## Screening films that contain phosphorus for a target surface energy

Among 17 films that contain phosphorus, a crystal with a surface energy of 0.804 J/m², within 0.030 J/m², is sought. The candidates are calculated individually with PBEsol in VASP 6.6.1.

For each candidate, the mean nearest-neighbour distance has already been calculated. These values are as follows.

| candidate | crystal structure | film | mean nearest-neighbour distance (Å) |
|---|---|---|---|
| InP(110) | zinc blende | 6.2 Å | 2.5285 |
| Ga5As3P2(11-20) | R3m | 7.9 Å | 2.3826 |
| Al2GaAs2P(010) | Imm2 | 5.9 Å | 2.4006 |
| Al2GaAsP2(010) | Imm2 | 11.7 Å | 2.3630 |
| B2PN(11-20) | R3m | 4.4 Å | 1.6099 |
| Al2Ga2SbAsP2(010) | Cm | 8.0 Å | 2.3914 |
| HgP2(11-20) | P6_3/mmc | 4.9 Å | 2.4928 |
| Sr3P4(010) | Fdd2 | 12.9 Å | 2.5703 |
| GaIn4As4P(11-20) | R3m | 8.4 Å | 2.5358 |
| Sb4AsPS4(010) | Cm | 7.9 Å | 2.4678 |
| Al2InP3(11-20) | P3m1 | 7.9 Å | 2.3680 |
| GaInAsP(11-20) | R3m | 8.1 Å | 2.4287 |
| WP2(100) | C2/m | 3.7 Å | 2.4218 |
| NaZnP(100) | P4/nmm | 12.0 Å | 2.5850 |
| AlIn2P3(10-10) | P-3m1 | 6.5 Å | 2.5312 |
| In2SbP(11-20) | P3m1 | 4.4 Å | 2.5615 |
| Al2BAsP2(100) | Imm2 | 5.5 Å | 2.1107 |

The selection is guided by a trend seen in earlier results for films that contain phosphorus: those with a larger mean nearest-neighbour distance tend to have a lower surface energy.

Al2Ga2SbAsP2(010) is calculated first. Its surface energy is 0.695 J/m². The value lies below the target. Moving to a smaller mean nearest-neighbour distance, the next choice is Al2GaAsP2(010) (mean nearest-neighbour distance: 2.3630 Å), with the result 1.016 J/m². Being too high, the last result points to a larger mean nearest-neighbour distance. Ga5As3P2(11-20), with 2.3826 Å, is calculated next and gives 0.730 J/m². The result is too low, so a crystal with a smaller mean nearest-neighbour distance is taken next: Al2InP3(11-20), with a mean nearest-neighbour distance of 2.3680 Å. It gives 0.821 J/m². With this result inside the tolerance, the crystal is identified and the search stops.